### The band gap across crystals that contain gallium and the choice of a candidate

In this protocol the band gap of 14 crystals that contain gallium is calculated one crystal after the other with TPSS in VASP until one of them reaches 0.64 eV within 0.08 eV. The structures used here were not relaxed in the present calculations but had previously been relaxed with PBEsol.

For every candidate the mean atomic mass is known in advance, and it is given in the table below.

```
candidate,structure,mean atomic mass (u)
Ba2VGaO6,Fm-3m,49.1
GaInP2,R3m,61.6
GaN,wurtzite,41.9
Ga5SbAs2P2,I-4m2,68.2
ScGaIn2N4,R3m,50.0
GaNi2Sb,Pmn2_1,77.2
Ga3In3Sb2N4,P3m1,71.1
Al3GaO6,R3,24.7
Ga2B3P5,Imm2,32.7
Y2GaBAs4,Pm,69.8
AlGa2In3Sb6,P3m1,103.5
Al3Ga2P5,Imm2,37.5
GaIn2Sb2As,Imm2,103.0
AlGa2SbP2,I-4m2,58.4
```

Since earlier results for crystals that contain gallium show a smaller band gap mostly accompanying a higher mean atomic mass, this relation serves as a guide in the search.

For Al3GaO6, with which the search opens, the result is 4.97 eV. To bring the value down toward the target, a crystal with a higher mean atomic mass is chosen next: AlGa2In3Sb6, at 103.5 u, which gives 0.00 eV. This is too low, so the next candidate should have a lower mean atomic mass. We choose GaNi2Sb, whose mean atomic mass is 77.2 u, and obtain 0.00 eV. Because the last result is too low, we move to Ga5SbAs2P2, whose mean atomic mass of 68.2 u is lower. The calculation yields 0.66 eV. This crystal thus meets the target within the tolerance, which concludes the search after four runs.